Calculations with PET-OMat-S in UPET are used to find, among 10 crystals of space group Cm, one whose minimum optical phonon frequency equals 89.65 cm⁻¹ within 3.00 cm⁻¹. One candidate is calculated at a time. The following table gives the known mean atomic mass for all candidates.

| candidate | mean atomic mass (u) |
|---|---|
| AlB3AsN3 | 22.0 |
| Al5As2P3 | 37.8 |
| Zr3Hf3N4 | 86.5 |
| SiGeN2O | 28.9 |
| Zn3HgSe2S2 | 77.3 |
| KScAl2Au2 | 88.7 |
| Hf2NbVN4 | 69.6 |
| GaB4P5 | 26.8 |
| AlIn3N4 | 53.4 |
| HfIn2GeO7 | 53.9 |

The choice of candidate is guided by earlier results for crystals of space group Cm: where the mean atomic mass is higher, the minimum optical phonon frequency is mostly lower.

The first candidate is SiGeN2O, with a minimum optical phonon frequency of 211.91 cm⁻¹. The value is above the target. Next comes a crystal with a higher mean atomic mass: KScAl2Au2, at 88.7 u. Its result is 61.67 cm⁻¹. On a straight line through the last two points, the target corresponds to a mean atomic mass of approximately 77.6 u. The nearest remaining crystal, Zn3HgSe2S2 (77.3 u), gives 26.65 cm⁻¹. For Zn3HgSe2S2, the value departed from the target against expectation, which indicates that the mean atomic mass is not the only relevant factor. Since the result is below target, AlIn3N4 is chosen for its lower mean atomic mass of 53.4 u. It gives 90.44 cm⁻¹. This crystal is the one that was sought, and the search ends here.